## Setting the mean nearest-neighbour distance of NiGe (Pnma) by variation of strain along [001] under uniaxial stress

The aim was to find the strain along [001] under uniaxial stress at which the mean nearest-neighbour distance of NiGe (Pnma) reached 2.3163 Å, within 0.0004 Å. This was determined by calculations with r2SCAN+rVV10 in the unnamed code. Runs were possible only at the following settings: -2, -1, 0, +1 and +2 %.

A first calculation was carried out at 0 % and gave 2.3182 Å. The current value was too high, and because stretching a crystal usually moves its atoms apart, the search turned to the side this implied. At -1 % the result was 2.3161 Å.

This met the target of 2.3163 Å within the tolerance, and no further runs were made. From interpolation between the results, the value of 2.3163 Å itself would be obtained at roughly -0.90 %.